# Picking one of the films that contain lead by its electron affinity

We have 9 films that contain lead. We want one with an electron affinity of 3.88 eV, give or take 0.04 eV. Each candidate is calculated separately with revTPSS in VASP. One point on the geometry. The structures come from an earlier relaxation with r2SCAN.

The table below lists the band gap for each candidate. These values come from earlier calculations.

| candidate | crystal structure | film | band gap (eV) |
|---|---|---|---|
| PbTe(010) | NiAs type | 11.6 Å | 0.462 |
| PbSO3(010) | P2_1/m | 10.6 Å | 3.255 |
| PbS(001) | rock salt | 9.0 Å | 1.077 |
| PbF2(001) | Pnma | 11.5 Å | 4.444 |
| Pb3Se2S(001) | Immm | 12.8 Å | 1.030 |
| SnPb2Se3(11-20) | P-3m1 | 4.3 Å | 1.393 |
| SnPb2Te2Se(100) | Imm2 | 8.9 Å | 0.594 |
| Pb5SeS4(100) | C2/m | 18.5 Å | 0.672 |
| Mg3SnPb2Se6(010) | C2/m | 18.5 Å | 0.495 |

For films that contain lead, a larger band gap mostly goes with a smaller electron affinity. That is what earlier results show. So it guides which candidate we pick. We start with SnPb2Se3(11-20). The result is 3.22 eV. Below target. We go to PbTe(010), with its smaller band gap of 0.462 eV, and get 4.27 eV. Fit a line through the two latest results. It suggests a band gap of roughly 0.808 eV. Among the rest, Pb5SeS4(100) is closest with 0.672 eV. That gives 3.86 eV. That is close enough to the target. This crystal is the one, and it took three runs to find.